### Screening of crystals of four elements for volume per atom

Among 11 crystals of four elements, a crystal is sought whose volume per atom equals 12.7 Å³, within 0.9 Å³. Each candidate is calculated in turn with PET-OMat-S in UPET 0.3.1. Known values of the mean atomic mass for all candidates appear in the table below.

| candidate | mean atomic mass (u) |
|---|---|
| In2Au2SnSb (R3m) | 144.01 |
| MgZnCd2Te4 (Amm2) | 103.11 |
| Na2Ni3P2Cl2 (C2/c) | 39.43 |
| AlNiAgPt (Pmmm) | 97.16 |
| VSi4SnC4 (P3m1) | 33.00 |
| K3BaSe2I (P4/mmm) | 77.07 |
| Mn2Al4NiHg (Pmmm) | 59.64 |
| TiNbAl2Co4 (P4/mmm) | 53.81 |
| Sc2Al3InN6 (Cm) | 30.81 |
| YScAl2N4 (P2/m) | 30.48 |
| ErScGaAu (F-43m) | 119.73 |

Guided by earlier results for crystals of four elements, in which a higher mean atomic mass mostly came with a larger volume per atom, the search picks its candidates accordingly.

1. As a starting point, ErScGaAu is calculated, giving a volume per atom of 21.3 Å³.
2. This is too high, so a crystal with a lower mean atomic mass comes next: AlNiAgPt, whose mean atomic mass is 97.16 u. It gives 14.3 Å³.
3. A lower mean atomic mass is needed after this high result, and Mn2Al4NiHg, at 59.64 u, is calculated next, giving 14.3 Å³.
4. Too high a result leads to TiNbAl2Co4, a candidate with a lower mean atomic mass (53.81 u). The calculation gives 12.9 Å³.

That crystal meets the target of 12.7 Å³, and the search stops here.